The band gap of AlGaIn2O6 (R3) is to reach 1.798 eV, within 0.020 eV, by choice of the biaxial strain in the (11-20) plane. Runs use PBEsol in Quantum ESPRESSO 7.5. Calculations can be run at 0, +1, +2 and +3 % only.

At 0 % the result is 2.132 eV. Because the first run, at the end of the range, already came out too high, the search moves to the remaining side and continues with +2 %: 1.912 eV. The last two runs, joined by a straight line, put the target at about +3.0 %. The run at +3 %, nearest available, gives 1.791 eV. This meets the target within the tolerance. The search ends after three runs.